**Screening crystals that contain magnesium for a target maximum zone-centre phonon frequency without LO shift**

This brief records a search among 10 crystals that contain magnesium for a maximum zone-centre phonon frequency without LO shift of 331.32 cm⁻¹ (tolerance 20.00 cm⁻¹). Each candidate is calculated in turn with SIESTA at the WC level.

Earlier calculations provide the mean nearest-neighbour distance for every candidate, as given in the following table.

```
candidate  structure  mean nearest-neighbour distance (Å)
MgGa2As2        R-3m                                2.561
Na2MgSn     P6_3/mmc                                3.107
MgO2            Pa-3                                1.697
LuMg2       P6_3/mmc                                3.226
MgTe          P6_3mc                                2.805
Mg3HgF8         C2/m                                2.029
CaMgAsI         Pmm2                                2.722
MgHgO2          R-3m                                2.022
MgZnSe2       Pmn2_1                                2.493
Mg2SnO4       spinel                                2.026
```

Among crystals that contain magnesium, a larger mean nearest-neighbour distance has in earlier results mostly gone together with a lower maximum zone-centre phonon frequency without LO shift. The search makes use of this tendency.

The first result, for LuMg2, is 232.93 cm⁻¹.

The value lies below the target. Moving to a smaller mean nearest-neighbour distance, the next choice is Na2MgSn (mean nearest-neighbour distance: 3.107 Å), with the result 257.48 cm⁻¹.

From the last two results, a straight line indicates a mean nearest-neighbour distance of roughly 2.749 Å. CaMgAsI, whose mean nearest-neighbour distance of 2.722 Å is nearest among those left, gives 342.63 cm⁻¹.

With this result inside the tolerance, the crystal is identified and the search stops.